The aim is the biaxial strain in the (001) plane at which Si2Ge (C2/c) has a mean nearest-neighbour distance of 2.3254 Å, within 0.0030 Å. Runs with PBE in GPAW are used to find it. Runs are available only at -3.6, -2.4, -1.2 and 0 %.

The search starts at 0 %, which gives 2.3805 Å. It is known that stretching a crystal usually moves its atoms apart. The value so far being too high, -1.2 % was chosen next and gave 2.3613 Å. A linear estimate points to roughly -3.4 %, so the next run is at the nearest setting, -3.6 %. It gives 2.3253 Å. At -3.6 %, the value 2.3253 Å lies within the tolerance, and the search ends after three runs.